Question: which of 14 crystals of space group Pm has a density of 9.38 g/cm³, within 0.30 g/cm³? We calculate the density one candidate at a time, using PBEsol in GPAW 26.7.0. For all candidates, the mean atomic mass is known in advance:

<table>
<tr><th>candidate</th><th>mean atomic mass (u)</th></tr>
<tr><td>Al4AsP3</td><td>34</td></tr>
<tr><td>Cu5AgSn2</td><td>83</td></tr>
<tr><td>ZrCu2PbS4</td><td>69</td></tr>
<tr><td>Ba4Cl5F3</td><td>65</td></tr>
<tr><td>MgGeO2</td><td>32</td></tr>
<tr><td>Hf2TiVO8</td><td>49</td></tr>
<tr><td>TaNbO5</td><td>51</td></tr>
<tr><td>Al2GaInS6</td><td>43</td></tr>
<tr><td>Pt2TeSeS2</td><td>110</td></tr>
<tr><td>NiPdSiGe</td><td>66</td></tr>
<tr><td>RbNaH2O2</td><td>24</td></tr>
<tr><td>Be2Si2AsP3</td><td>30</td></tr>
<tr><td>Hf2TiNiSi8</td><td>57</td></tr>
<tr><td>Al3Ga2InAs6</td><td>65</td></tr>
</table>

For crystals of space group Pm, earlier results link mean atomic mass and density. A higher mean atomic mass usually means a higher density. The choice follows that link.

The first candidate is Al3Ga2InAs6. Its density comes out as 4.57 g/cm³. Since the value is too low, we look for a higher mean atomic mass. Pt2TeSeS2 has 110 u. It gives 9.47 g/cm³. This crystal meets the target of 9.38 g/cm³ within the tolerance. We stop here, after two runs.